We look for the share of N replaced by P that gives BN (P6_3/mmc) a volume per atom of 11.047 Å³, within 0.400 Å³, using rev-vdW-DF2 calculations in VASP 6.6.1. The available runs cover 0, 33.3, 66.7, 83.3 and 100 % and nothing in between.

A first run at 83.3 % returns 15.708 Å³. To see which way the value moves after a first result that is too high, we add a run at 66.7 % and obtain 13.246 Å³.

Since the last step helped but fell short, the next run is at 0 %, further in the same direction. It returns 8.870 Å³. Treating the change between the last two runs as linear, we expect the target near 33 %. The run at 33.3 %, the nearest available, gives 11.037 Å³. With the target reached within the tolerance, no further runs are needed. In total the search took four runs.